We search 8 crystals that contain boron for a shear modulus of 109.2 GPa, allowing a tolerance of 4.0 GPa. Each candidate is treated individually with MACE 0.3.16 at the MACE-MPA-0 level. Earlier calculations provide the formation energy for every candidate, as summarised in the following table.

\begin{tabular}{lr}
\hline
candidate & formation energy (eV/atom) \\
\hline
In4B2Sb3As3 (C2) & 0.0848 \\
FeCoNi2B2 (Fmm2) & -0.2608 \\
GaB2P3 (P3m1) & -0.1879 \\
AlBN2 (P3m1) & -0.9748 \\
Sc3BBi (Pm-3m) & -0.5396 \\
MnFe7B4 (Cmm2) & -0.3125 \\
VSi2B (R3m) & 0.0228 \\
B3AsPN (Cm) & -0.0756 \\
\hline
\end{tabular}

For crystals that contain boron, prior data suggest that the formation energy and the shear modulus move in opposite directions: a higher formation energy mostly coincides with a lower shear modulus. This relation is used to guide the search.

We begin with GaB2P3, for which the shear modulus comes out as 46.2 GPa. With the result too low, Sc3BBi is selected for its lower formation energy (-0.5396 eV/atom). Its calculated value is 50.1 GPa. The result being too low, the search proceeds to AlBN2, whose formation energy of -0.9748 eV/atom is lower. It returns 127.1 GPa. The search ends without a crystal meeting the target of 109.2 GPa. Given the computed values and the selection rule, a suitable crystal should have a formation energy in the range -0.9748 eV/atom to -0.5396 eV/atom, yet no untried candidate lies in that range. The nearest value, 127.1 GPa, was obtained for AlBN2.